The task is to find the biaxial strain in the (11-20) plane that brings the density of Si (P6_3/mmc) to 2.260 g/cm³ within 0.004 g/cm³. To this end, calculations were performed with CHGNet 0.3.0 in the chgnet package. The runs are restricted to 0, +1, +2 and +3 %, and no other settings are available.

The initial run was made at 0 % and produced 2.292 g/cm³.

The value obtained so far is too high. Since stretching a crystal usually lowers its density, the next run was made at +2 %, which gives 2.235 g/cm³.

A linear estimate from the last two results places the target at about +1.1 %. The run was made at +1 %, the closest setting available, and yielded 2.260 g/cm³.

The tolerance is met, and the search is accordingly closed.